Among 10 scandium vacancies, one with a defect formation energy of 12.3 eV (tolerance 0.3 eV) is sought. Each candidate is calculated in turn at the SevenNet-l3i5 level in SevenNet 0.13.0. Values of maximum shift of a host atom for each candidate, from earlier calculations, are listed below.

| candidate | crystal structure | defect | max. shift of a host atom (Å) |
|---|---|---|---|
| Sc3Al2N5 | R-3m | Sc vacancy (site 1 of 2), cell of 39 atoms | 0.12 |
| Sc3AlN4 | C2/m | Sc vacancy (site 2 of 2), cell of 31 atoms | 0.21 |
| ScGa2InO6 | R3 | Sc vacancy, cell of 39 atoms | 0.38 |
| Sc2Te2Se | – | Sc vacancy, sheet, cell of 34 atoms | 0.11 |
| ScInCu2O4 | P-3m1 | Sc vacancy, cell of 31 atoms | 0.28 |
| Sc5GaN6 | P-3m1 | Sc vacancy (site 3 of 3), cell of 47 atoms | 0.13 |
| Sc6AlGaC2 | P4/mmm | Sc vacancy (site 1 of 3), cell of 29 atoms | 0.12 |
| YSc4N5 | C2/m | Sc vacancy (site 2 of 2), cell of 29 atoms | 0.24 |
| Sc2MnSe4 | spinel | Sc vacancy, cell of 27 atoms | 0.18 |
| Sc3Al2InN6 | P3m1 | Sc vacancy (site 3 of 3), cell of 47 atoms | 0.12 |

Among scandium vacancies, a larger maximum shift of a host atom has mostly been found together with a higher defect formation energy in earlier results. This trend is used to select candidates.

1. For the Sc vacancy in Sc2Te2Se, the first candidate, the calculated defect formation energy is 3.9 eV.
2. Too low. Moving to a larger maximum shift of a host atom, the next run is the Sc vacancy in ScGa2InO6 (maximum shift of a host atom 0.38 Å), with a result of 12.2 eV.

The crystal therefore matches the target, and no further candidates are needed.